# A search over crystals of space group I-4m2 that contain tellurium for a given volume per atom

Calculations with AM05 in VASP are used to identify which of 10 crystals of space group I-4m2 that contain tellurium has a volume per atom of 30.83 Å³, to within 0.20 Å³. They are done one candidate at a time.

The table below lists the candidates together with their mean atomic mass, which is already known.

| candidate | mean atomic mass (u) |
|---|---|
| GeBi2Te4 | 143.00 |
| GeBiAsTe4 | 123.85 |
| PbBi2Te4 | 162.22 |
| GeBi2Te2Se2 | 129.10 |
| GeSb2Te2Se2 | 104.18 |
| InGeBiTe4 | 129.55 |
| GeBiSbTe4 | 130.54 |
| Sc2GeTe2Se2 | 82.24 |
| GeSb2Te4 | 118.08 |
| SnBi2Te4 | 149.58 |

Among crystals of space group I-4m2 that contain tellurium, a higher mean atomic mass has mostly been found together with a larger volume per atom in earlier results. The search makes use of this. The search opens with SnBi2Te4. Its volume per atom is 34.47 Å³. The result exceeds the target. The next candidate therefore has a lower mean atomic mass: GeSb2Te4 (118.08 u), which gives 30.92 Å³. The result falls within the tolerance, and the search among the crystals stops here after two runs.